**Tuning the transverse strain of Cu3Ag3Sn2 (P-6m2) by strain along [1-100] under uniaxial stress**

Looking for the strain along [1-100] under uniaxial stress that gives Cu3Ag3Sn2 (P-6m2) a transverse strain of 1.0 % (within 0.1 %). Using MACE-MPA-0 in MACE. The available settings are -2.4, -1.2, +1.2 and +2.4 %. Nothing in between can be run.

Initial setting +2.4 %. Got -0.8 %. Value too low at this point. A crystal that is stretched in one direction usually shrinks across it, so we try -1.2 % next. The run gives 0.5 %. From a straight line through the last two results: about -2.6 %. Nearest setting, -2.4 %, gives 1.0 %. This is within the tolerance of the target. The search ends.